Using MACE-MPA-0 in MACE, candidates from 11 crystals of four elements are calculated one after another to find a mean nearest-neighbour distance of 2.8083 Å, within 0.0400 Å.

Already known for all candidates, the mean atomic mass is listed below.

```
candidate           mean atomic mass (u)
NiPtAsI (P3m1)                       114
MgZrAl2O6 (R32)                       27
Sr2BiSb2P (Imma)                     110
AlGaAg2Se4 (I-4)                      79
Mg3ZnGe4O12 (C2)                      31
Ga3InSbN3 (Pmm2)                      61
Mn2FeCu4Pt (Pmm2)                     77
GdMgHgPt (F-43m)                     144
Al3InAs2P2 (Pmm2)                     51
LiAgCO3 (Pm)                          29
NaNb2FeO6 (P4/mmm)                    36
```

Earlier results for crystals of four elements show that those with a higher mean atomic mass mostly have a larger mean nearest-neighbour distance, and this guides the choice. A first calculation, for MgZrAl2O6, yields a mean nearest-neighbour distance of 1.9258 Å. Since the result is below the target, the next candidate has a higher mean atomic mass. The choice is Sr2BiSb2P (110 u), which gives 2.8196 Å. Thus the crystal being looked for is found after two runs.